### A target change in volume per atom among point defects in crystals that contain oxygen

Sought: a crystal among 10 point defects in crystals that contain oxygen with a change in volume per atom of -0.915 %, to within 0.200 %. Calculations use BEEF-vdW in VASP, one candidate after another. From earlier calculations, the distance to the site's neighbours of every candidate is already known.

| candidate | crystal structure | defect | mean distance to neighbours (Å) |
|---|---|---|---|
| WO3 | P4/ncc | Rh-doped, cell of 32 atoms | 1.9058 |
| MgAl2O4 | Cmcm | P-doped, cell of 70 atoms | 2.2656 |
| Ba3SiO5 | I4/mcm | Se-doped, cell of 36 atoms | 2.2534 |
| Y2Si2O7 | C2/m | Sr-doped, cell of 33 atoms | 2.5655 |
| ZnO | wurtzite | Te-doped, cell of 36 atoms | 2.3684 |
| LiTaO3 | R3c | 25% Ga | 2.0072 |
| LiNbO3 | R3c | Sb-doped, cell of 40 atoms | 2.2726 |
| TiO2 | I4_1/amd | Pd-doped, cell of 30 atoms | 2.0181 |
| GaInO3 | P6_3/mmc | Ni-doped, cell of 40 atoms | 1.9535 |
| ZnSiO3 | R-3 | In-doped, cell of 40 atoms | 2.1329 |

Among point defects in crystals that contain oxygen, a larger distance to the site's neighbours mostly goes with a larger change in volume per atom, according to earlier results. The choice of candidate follows this.

The first calculation, for Te-doped ZnO, gives 3.471 %.

Since the value is too high, Ni-doped GaInO3 follows, with its smaller distance to the site's neighbours of 1.9535 Å. The result is -0.250 %.

That is too high, so a crystal with a smaller distance to the site's neighbours comes next: Rh-doped WO3, with 1.9058 Å. It gives -0.991 %.

That meets the target: Rh-doped WO3, with -0.991 %, found in three runs.